This search looks for a crystal with a minimum direct gap of 1.46 eV, within 0.07 eV, among 8 films that contain aluminium. The minimum direct gap is calculated with r2SCAN in the unnamed code, one candidate at a time. Each candidate has a mean nearest-neighbour distance from earlier calculations. These values are collected in the following table.

```json
[
  {"candidate": "Al4Sb3As(11-20)", "crystal structure": "R3m", "film": "4.3 Å", "mean nearest-neighbour distance (Å)": 2.5303},
  {"candidate": "Al2O3(11-20)", "crystal structure": "R-3c", "film": "9.6 Å", "mean nearest-neighbour distance (Å)": 1.8214},
  {"candidate": "Al4GaP5(100)", "crystal structure": "Imm2", "film": "7.8 Å", "mean nearest-neighbour distance (Å)": 2.3293},
  {"candidate": "NbAlO4(010)", "crystal structure": "Pbcn", "film": "11.3 Å", "mean nearest-neighbour distance (Å)": 1.8309},
  {"candidate": "Al3InBAs5(11-20)", "crystal structure": "R3m", "film": "7.9 Å", "mean nearest-neighbour distance (Å)": 2.3403},
  {"candidate": "ScAlN2(110)", "crystal structure": "P4/mmm", "film": "17.2 Å", "mean nearest-neighbour distance (Å)": 2.1018},
  {"candidate": "AlGa3As2P2(010)", "crystal structure": "Cm", "film": "5.9 Å", "mean nearest-neighbour distance (Å)": 2.3673},
  {"candidate": "AlBN2(11-20)", "crystal structure": "P3m1", "film": "4.3 Å", "mean nearest-neighbour distance (Å)": 1.6026}
]
```

For films that contain aluminium, earlier results show a trend. Where the mean nearest-neighbour distance is larger, the minimum direct gap is mostly smaller. The choice of candidates follows this trend.

Al4GaP5(100) is calculated first. It gives 1.79 eV. The target is lower than this result. The next choice is AlGa3As2P2(010), whose mean nearest-neighbour distance is larger, at 2.3673 Å. It gives 0.76 eV. This result is too low. The next candidate therefore has a smaller mean nearest-neighbour distance. It is Al3InBAs5(11-20), with a mean nearest-neighbour distance of 2.3403 Å. Its result is 1.40 eV. The sought crystal has been found. No further candidates are checked.